**Screening crystals of space group P4/mmm by formation energy**

Among 9 crystals of space group P4/mmm, one with a formation energy of -2.9988 eV/atom is sought. The tolerance is 0.1000 eV/atom. Candidates are calculated one after the other with r2SCAN in the unnamed code.

The table below shows the mean nearest-neighbour distance for each candidate. These values come from earlier calculations.

| candidate | mean nearest-neighbour distance (Å) |
|---|---|
| InAu | 2.8457 |
| Zn2CuPd | 2.5612 |
| Sn3PbSe3S | 3.0006 |
| Ce3HfO8 | 2.2990 |
| K3Ta2NbO9 | 2.1605 |
| Sr2TiSnO6 | 2.1275 |
| Y2ZnPt | 3.0310 |
| Sr2HfSnO6 | 2.2034 |
| Ca2TaBiO6 | 2.2094 |

Among crystals of space group P4/mmm, a larger mean nearest-neighbour distance mostly goes with a higher formation energy. Earlier results show this. The choice of candidate follows from it.

Ca2TaBiO6 is calculated first. Its formation energy is -2.3262 eV/atom.

The result is above the target. So a crystal with a smaller mean nearest-neighbour distance comes next: Sr2TiSnO6, at 2.1275 Å. It yields -2.9460 eV/atom.

This crystal is the one sought. The search ends.